Target band gap search in crystals that contain bismuth

Among 11 crystals that contain bismuth, we look for a band gap of 1.0 eV, to within 0.1 eV, running PW91 in ABINIT for one candidate after another. All crystal structures had been relaxed with PBE before these calculations. The table below lists the mean atomic mass of each candidate, which is already known.

```
candidate              mean atomic mass (u)
YPtBi (half-Heusler)                  164.3
YGa2BiO6 (R3)                          53.3
NaBiTe2 (P3m1)                        121.8
SrSnBi2O6 (R32)                        72.0
SnPbBi2 (P3m1)                        186.0
LaGa2BiO6 (R3)                         58.3
SrAgBi (P6_3/mmc)                     134.8
LuPtBi (half-Heusler)                 193.0
NaBiTeSe (P3m1)                       109.6
AlBiO3 (R3m)                           56.8
ScGa2BiO6 (R3)                         48.9
```

Guiding the choice is a trend from earlier results for crystals that contain bismuth: those with a higher mean atomic mass mostly have a smaller band gap.

The first candidate is NaBiTeSe, and its band gap comes out as 1.2 eV. Too high. Turning to a higher mean atomic mass, the next candidate is NaBiTe2 (121.8 u), which gives 1.0 eV. With a result matching 1.0 eV, this crystal is the one looked for. It took two runs.